Among 15 crystals that contain zinc, we look for one whose longitudinal speed of sound comes to 3.36 km/s, allowing 0.02 km/s. The longitudinal speed of sound is obtained with bond-order in LAMMPS, candidate by candidate. Values of the volume per atom, known from earlier calculations, are available for all candidates and are gathered below.

| candidate | volume per atom (Å³) |
|---|---|
| ZnCd3Te4 (P-43m) | 32.261 |
| Zn3CdTe4 (P-43m) | 28.997 |
| ZnCd4Te5 (R3m) | 32.669 |
| ZnCd7Te8 (P3m1) | 33.170 |
| ZnCdTe2 (R3m) | 30.672 |
| Zn5CdTe6 (P31m) | 28.412 |
| ZnCd2Te3 (Cm) | 31.681 |
| Zn2CdTe3 (C222_1) | 29.479 |
| ZnCdTe2 (P3m1) | 30.706 |
| Zn4CdTe5 (R3m) | 28.580 |
| ZnCd2Te3 (Cmc2_1) | 31.686 |
| ZnCd4Te5 (Imm2) | 32.606 |
| ZnCdTe2 (P-4m2) | 30.609 |
| ZnTe (zinc blende) | 27.389 |
| ZnTe (wurtzite) | 27.410 |

Previous results for crystals that contain zinc indicate that a larger volume per atom mostly comes with a lower longitudinal speed of sound. Candidates are chosen with this in mind.

For ZnTe (wurtzite), the first candidate, the calculation gives 3.87 km/s.

The result lies above the target. The next candidate therefore has a larger volume per atom, namely ZnCd4Te5 (Imm2) at 32.606 Å³, and gives 3.30 km/s.

The linear estimate from the last two results is a volume per atom of about 32.059 Å³. Closest to this among those left is ZnCd3Te4 at 32.261 Å³, giving 3.30 km/s.

Since the value falls short of the target, the search moves to ZnCd2Te3 (Cm), whose volume per atom of 31.681 Å³ is smaller. Its result is 3.35 km/s.

The calculation for ZnCd2Te3 (Cm) gives 3.35 km/s, which meets the target. In all, four runs were needed.